Finding the biaxial strain in the (001) plane that gives Sc3AlN4 (Cmmm) a chosen volume per atom

Using PBEsol in VASP, we vary the biaxial strain in the (001) plane for Sc3AlN4 (Cmmm) until its volume per atom comes to 10.53 Å³, within 0.03 Å³. Runs are possible only at the following settings: -1.6, -0.8, 0, +0.8 and +1.6 %.

At +0.8 %, the first result is 10.66 Å³.

Our value is too high. It is known that stretching a crystal usually gives it more volume. Following that, we try 0 % and obtain 10.53 Å³.

This meets the target of 10.53 Å³ within the tolerance, so no further runs are needed. In total the search took two runs.